This section seeks the pressure at which ScInN2 (P4/mmm) attains a minimum direct gap of 1.69 eV, to within 0.01 eV, using HSEsol as implemented in VASP 6.6.1. The calculations start from crystal structures that had already been relaxed with PBE. Calculations are available only at 0, 1.5, 3 and 4.5 GPa, so the answer can be given only in terms of these settings.

Starting at 3 GPa, the first run returns 1.85 eV. The value lies above the target, but one run alone cannot show which way to go, and a second run at 1.5 GPa therefore follows. It gives 1.78 eV. A linear estimate from the two latest runs gives about -0.4 GPa for the target, and the nearest available setting, 0 GPa, produces 1.70 eV. This falls within the tolerance around the target of 1.69 eV, so the search closes after three runs.